Our goal is a crystal with a transverse speed of sound of 1.77 km/s, allowing 0.06 km/s either way. There are 12 crystals that contain arsenic to choose from, and each calculation, done with PET-OMAD-S in UPET 0.3.1, covers one of them. For each candidate, the volume per atom is known from earlier calculations and is shown in the table.

| candidate | structure | volume per atom (Å³) |
|---|---|---|
| Zn2SnPbSb2As2 | P1 | 28.54 |
| Ga6SbAsP4 | C222 | 21.77 |
| NaLaAl2As2 | Pm | 23.85 |
| AlGaIn2As4 | P3m1 | 25.48 |
| LaRu2As2 | I4/mmm | 18.31 |
| B2SbAs | R3m | 15.70 |
| AlGa2InSb3As | Cm | 28.64 |
| Al2Ga2InAs5 | Cm | 23.80 |
| Sr3Zn6Sb3As2P | P31m | 23.71 |
| Al8Bi2SbAs5 | I-42m | 25.65 |
| La2AsP | P4/mmm | 28.07 |
| Al6As5N | P31m | 20.13 |

This trend holds for crystals that contain arsenic in earlier results: a larger volume per atom mostly comes with a lower transverse speed of sound. It helps us decide which candidate to try.

1. Our first calculation is for Al8Bi2SbAs5, and it gives a transverse speed of sound of 2.55 km/s.
2. That's above the target. Next is Zn2SnPbSb2As2, whose volume per atom is larger at 28.54 Å³, and it gives 1.76 km/s.

So this crystal is the one we were looking for.